In search of the right share of Ga replaced by Sc: the volume per atom of AlGa3O6 (R3)

At which share of Ga replaced by Sc does the volume per atom of AlGa3O6 (R3) reach 10.550 Å³, within 0.070 Å³? Calculations with MACE-MPA-0 in MACE are used to answer this question. Calculations are available only at the following settings: 0, 33.3, 66.7 and 100 %.

A first calculation at 100 % yields 11.061 Å³.

With the extreme setting of the first run giving too high a result, every remaining candidate lay on a single side of it. Of these, 33.3 % was tried next, and the calculation returned 10.089 Å³.

On a linear estimate from the last two runs, the target lies near 65 %. The nearest setting on offer is 66.7 %, with a result of 10.507 Å³.

This meets the target within the tolerance, and three runs were needed in all.